The search is for one of 13 crystals of two elements with an elastic constant C44 of 85.51 GPa, give or take 4.00 GPa. Each candidate is calculated in turn with PBE in VASP. The table below collects the mean nearest-neighbour distance of each candidate, taken from earlier calculations.

```
candidate	mean nearest-neighbour distance (Å)
TaFe3 (Fm-3m)	2.5523
Li3P (Fm-3m)	2.5685
AlNi (CsCl type)	2.5057
Cu3Ge (Cu3Au type)	2.6349
OsS2 (Pa-3)	2.3035
HgTe (zinc blende)	2.8822
AlP (wurtzite)	2.3814
MoP (WC type)	2.4604
Lu2O3 (P-3m1)	2.2168
NiO (R-3m)	2.0956
TiO2 (rutile)	1.9605
Ru2W (P-3m1)	2.6173
Mg3Al (Cu3Au type)	3.0966
```

The choice is guided by a pattern seen earlier in crystals of two elements. Those whose mean nearest-neighbour distance is larger mostly have a lower elastic constant C44.

First up is TiO2, and its elastic constant C44 is 114.87 GPa.

The result is above the target, so we turn to a crystal with a larger mean nearest-neighbour distance, namely Lu2O3 (2.2168 Å), which gives 85.71 GPa.

That matches the target of 85.51 GPa, so this crystal is the one the search was after.